Here the question is which crystal among 16 crystals of four elements reaches a band gap of 3.01 eV, within 0.10 eV. We calculate the band gap candidate by candidate with AM05 in Quantum ESPRESSO 7.5. The structures entering these calculations come from an earlier relaxation with PBEsol.

We can use the mean atomic mass, which is already known for all candidates, and which the table below lists.

| candidate | mean atomic mass (u) |
|---|---|
| YSc2Al3N6 (Cm) | 29 |
| BaSrTi2O6 (P4mm) | 42 |
| ZrHfTi2O8 (P2) | 41 |
| Zn3AlInO6 (R3m) | 39 |
| Ba3ZrTi2O9 (P4mm) | 50 |
| TaFePb2O6 (P4/mmm) | 75 |
| CaTi4P6O24 (R-3) | 23 |
| Ni2IrSi2Ge (Pm) | 73 |
| Sr2ZrTiO6 (P4mm) | 41 |
| MnZnCdS3 (Imm2) | 55 |
| Sr2NbBiO6 (Pmm2) | 57 |
| CoNi2Si2Ge (Pm) | 51 |
| Sr2ZrHfN4 (C2/m) | 63 |
| Zn6TeSe4S (P3m1) | 72 |
| Sr2FeBiO6 (Fm-3m) | 54 |
| La2SeSO2 (Cmc2_1) | 70 |

Since earlier results for crystals of four elements show that those with a higher mean atomic mass mostly have a smaller band gap, we let the mean atomic mass guide our choice. Our first choice is La2SeSO2. Its band gap is 0.85 eV. Since we are below the target, the next candidate should have a lower mean atomic mass. We choose Zn3AlInO6, whose mean atomic mass is 39 u, and get 0.33 eV. The result for Zn3AlInO6 moved away from the target, against the rule of thumb, so the mean atomic mass is not all that counts. We continue the search. Because the value is below the target, we look for a lower mean atomic mass and take CaTi4P6O24 (23 u). Its result is 2.96 eV. With this result the search is over, because this crystal is the one being sought.